## Selecting the biaxial strain in the (001) plane for a given volume per atom in HfTiNb2N4 (P2/m)

At which biaxial strain in the (001) plane does the volume per atom of HfTiNb2N4 (P2/m) come to 10.582 Å³, within a tolerance of 0.020 Å³? Calculations with r2SCAN, carried out in VASP, are used to answer this. Runs were possible at -1.5, -0.75, 0, +0.75 and +1.5 % only, and the discussion below is confined to these settings.

As a starting point, the calculation at 0 % gives 10.652 Å³.

At -1.5 %, the calculation gives 10.486 Å³. This setting was selected because the preceding value was too high and because stretching a crystal usually gives it more volume.

Linear estimation from the two latest runs suggests a setting of about -0.63 %. The nearest available choice, -0.75 %, is calculated next and yields 10.570 Å³.

As this value is within the tolerance of the target, the search is concluded, having required three runs in total.